To find a maximum atomic spin moment of 2.45 μB within 0.07 μB among 10 crystals of two elements, the candidates are calculated one by one with PBEsol in GPAW.

Earlier calculations give the density of states near the Fermi level of each candidate, listed in the following table.

```
candidate   structure  DOS within 0.2 eV of the Fermi level (states/eV per atom)
MnO2             Pnnm                                                      0.222
Ni3Pd            Cmmm                                                      1.623
FeCo             P2/c                                                      0.988
NiCu               C2                                                      1.113
Fe3Co7           Amm2                                                      1.310
Ni3Pt          P4/mmm                                                      1.624
Mn3Se2           P4mm                                                      0.740
GaFe3      Cu3Au type                                                      0.517
Fe7Co            P2/m                                                      0.901
Fe2Ni            Cmcm                                                      0.913
```

For crystals of two elements, earlier results indicate that the density of states near the Fermi level and the maximum atomic spin moment mostly move in opposite directions: a higher density of states near the Fermi level tends to accompany a smaller value of maximum atomic spin moment. The choice of candidates follows this.

First, GaFe3 is calculated, giving a maximum atomic spin moment of 2.30 μB.

Too low a value calls for a lower density of states near the Fermi level, so MnO2 (0.222 states/eV per atom) follows. It gives 2.41 μB.

The crystal therefore meets the requirement, and no further candidate is examined.